## Tuning the transverse strain of MgCdGeSnO6 (R3) by changing the strain along [1-100] under uniaxial stress

Using PET-MAD-S 1.6 in UPET, we will search for the strain along [1-100] under uniaxial stress at which the transverse strain of MgCdGeSnO6 (R3) comes to −0.3 %, allowing a deviation of 0.1 %. You cannot pick any value you like here. Runs are possible at -2, -1, +1 and +2 %, and at no other settings.

To begin, a run at +2 % yields −0.6 %. So far the value is too low. Since a crystal that is stretched in one direction usually shrinks across it, the next setting should lie on the side this points to, so we try +1 %. It gives −0.3 %. Since this lies within the tolerance, no further runs are needed.